Target: a Young's modulus of 226.4 GPa, within 4.0 GPa. Candidates: 9 crystals with the half-Heusler structure that contain antimony. Each is calculated in turn with r2SCAN, using GPAW 26.7.0.

The mean nearest-neighbour distance of each candidate is known from earlier calculations and listed below.

```json
[
  {"candidate": "LiMgSb", "mean nearest-neighbour distance (Å)": 2.7447},
  {"candidate": "ScPtSb", "mean nearest-neighbour distance (Å)": 2.7521},
  {"candidate": "ScPdSb", "mean nearest-neighbour distance (Å)": 2.7483},
  {"candidate": "LuNiSb", "mean nearest-neighbour distance (Å)": 2.6946},
  {"candidate": "LiZnSb", "mean nearest-neighbour distance (Å)": 2.7454},
  {"candidate": "ScNiSb", "mean nearest-neighbour distance (Å)": 2.6312},
  {"candidate": "YNiSb", "mean nearest-neighbour distance (Å)": 2.7392},
  {"candidate": "NbFeSb", "mean nearest-neighbour distance (Å)": 2.5665},
  {"candidate": "YPtSb", "mean nearest-neighbour distance (Å)": 2.8505}
]
```

Since earlier results for crystals with the half-Heusler structure that contain antimony mostly pair a larger mean nearest-neighbour distance with a lower Young's modulus, the search is guided by the mean nearest-neighbour distance. First candidate: LuNiSb, with 169.8 GPa. The result is below the target. A smaller mean nearest-neighbour distance is needed, so ScNiSb (2.6312 Å) comes next and gives 182.9 GPa. Too low, so next a crystal with a smaller mean nearest-neighbour distance: NbFeSb, at 2.5665 Å. It gives 227.6 GPa. The search is over: this is the crystal sought. Total: three runs.